For Al2Ga3InAs6 (P3m1), we look for the biaxial strain in the (11-20) plane that brings the mean nearest-neighbour distance to 2.4811 Å, within 0.0010 Å. Each setting is calculated with PET-OMAD-S, using UPET. Only the following settings can be run: -1, -0.5, 0, +0.5 and +1 %.

A first calculation at 0 % gives 2.4718 Å.

Current value: too low. Because stretching a crystal usually moves its atoms apart, the search moves toward +0.5 %. Result: 2.4786 Å.

The value came closer but is still short of the target, so we continue to +1 % and get 2.4843 Å.

The best that the available settings offer is +0.5 %, with 2.4786 Å, and that is still outside the tolerance. The target 2.4811 Å lies between the results for the neighbouring settings +0.5 % and +1 %. A straight line through those two results crosses the target at about +0.72 %.